We look for a crystal among 12 crystals of space group Pm-3m whose bulk modulus is 196.0 GPa, to within 10.0 GPa. Each candidate is calculated in turn, using r2SCAN in VASP 6.6.1. Earlier calculations give the volume per atom for every candidate. The following table lists them.

```
candidate  volume per atom (Å³)
TaNb3C4                    11.2
Sc3PbC                     18.9
Sc3InN4                    11.8
Sc3MnS4                    17.6
SrMg3O4                    11.9
Sc3TlC                     18.8
NbV3C4                      9.6
Ni3PtSi8                   13.8
AlIn3N4                    11.8
Ca3SnSe4                   26.5
CaSn3Se4                   27.1
Sr3BiN                     28.6
```

Earlier results for crystals of space group Pm-3m show that those with a larger volume per atom mostly have a lower bulk modulus. This trend guides the choice of candidates.

1. The calculation for Ni3PtSi8 comes first. It yields 161.2 GPa.
2. The result falls short of the target. So we choose TaNb3C4, whose volume per atom is smaller at 11.2 Å³. Its result is 319.7 GPa.
3. A straight line through the last two results puts the target at a volume per atom of about 13.2 Å³. Of the crystals left, SrMg3O4 comes nearest with 11.9 Å³, and it gives 133.3 GPa.
4. This is too low. A crystal with a smaller volume per atom is next: Sc3InN4, with 11.8 Å³. It gives 205.1 GPa.

This crystal meets the requirement. The search ends after four runs.